**Finding a crystal with a given change in volume per atom among lanthanum-doped crystals**

Among 12 lanthanum-doped crystals, which one has a change in volume per atom close to 5.4 %? We accept anything within 0.2 %. Each run is a PBEsol calculation in VASP 6.6.1.

Earlier calculations already give the distance to the site's neighbours for each candidate. The table shows them.

| candidate | crystal structure | defect | mean distance to neighbours (Å) |
|---|---|---|---|
| SrCd2As2 | P-3m1 | La-doped, cell of 30 atoms | 3.0951 |
| Ba2TaGaO6 | Fm-3m | La-doped, cell of 40 atoms | 2.7570 |
| YSb | zinc blende | La-doped, cell of 32 atoms | 3.1117 |
| YNi | Pnma | La-doped, cell of 32 atoms | 2.8952 |
| ZrHf3O8 | Amm2 | La-doped, cell of 24 atoms | 2.3978 |
| CaIn2O4 | spinel | La-doped, cell of 28 atoms | 2.2718 |
| MgZnO2 | P3m1 | La-doped, cell of 32 atoms | 2.2325 |
| CeMo2Si2C | Cmmm | La-doped, +1% biaxial strain in the (110) plane, cell of 24 atoms | 2.7152 |
| YNi2B2C | I4/mmm | La-doped, cell of 30 atoms | 2.5937 |
| SrH2 | Pnma | La-doped, cell of 24 atoms | 2.4605 |
| HfSiC2 | R3m | La-doped, cell of 28 atoms | 2.3659 |
| Ba3Si4 | P4_2/mnm | La-doped, cell of 28 atoms | 3.2085 |

Earlier results give us a hint for lanthanum-doped crystals. Those with a larger distance to the site's neighbours mostly have a smaller change in volume per atom. We let this guide the choice.

1. Take La-doped YNi2B2C first. It gives 1.6 %.
2. The result is too low, so the next distance to the site's neighbours should be smaller. La-doped MgZnO2 has 2.2325 Å. It gives 5.4 %.

That result falls inside the tolerance. The search ends here with this crystal, after two runs.